For Al3In3P2N4 (P3m1), we look for the pressure that brings the mean nearest-neighbour distance to 2.0580 Å, within 0.0030 Å. The runs are done with MACE-MPA-0 in MACE 0.3.16. Runs can only be done at 0, 3, 6 and 9 GPa. Nothing in between is available.

At 6 GPa, the first calculation yields 2.0761 Å.
So far the result is too high. It is known that pressure usually brings the atoms closer together. This points to 9 GPa as the next setting, and it gives 2.0600 Å.
The target of 2.0580 Å is met within the tolerance, and the search finishes after two runs.